## Searching among crystals of space group Cm that contain oxygen for a wanted minimum direct gap

Using LAK in VASP, we calculate the minimum direct gap of one candidate at a time, looking among 11 crystals of space group Cm that contain oxygen for one that gives 2.52 eV within 0.10 eV. The geometry of each crystal comes from an earlier relaxation with PBE, a separate method.

The table below gives the mean atomic mass of each candidate, which we know beforehand.

| candidate | mean atomic mass (u) |
|---|---|
| Mg3Zn2CdO6 | 34.34 |
| Y2SiGeO7 | 35.50 |
| ZnCdSn2O6 | 51.12 |
| Ga3InO6 | 42.00 |
| MgZn2O3 | 33.84 |
| CdSn5O6 | 66.83 |
| Al3InO6 | 29.18 |
| ZnSn5O6 | 62.91 |
| HfTi3O8 | 37.51 |
| Sc2HfSiO7 | 37.13 |
| GeSn5O6 | 63.51 |

For crystals of space group Cm that contain oxygen, earlier results suggest that a higher mean atomic mass usually goes with a smaller minimum direct gap. This helps us decide which candidate to try.

First up is Mg3Zn2CdO6, for which we obtain 1.98 eV.

Too low. The next candidate should have a lower mean atomic mass, so we take Al3InO6, at 29.18 u, and get 3.47 eV.

From a linear estimate through the last two points, the target lay near a mean atomic mass of 32.47 u. The nearest candidate left was MgZn2O3, with 33.84 u. Its result was 2.08 eV.

The search is now finished, and it has not found the crystal we were after. From the rule behind the search and the values computed so far, the mean atomic mass should fall between 29.18 u and 33.84 u. Checking the remaining candidates shows that none of them is in this range. The nearest result came from MgZn2O3, at 2.08 eV.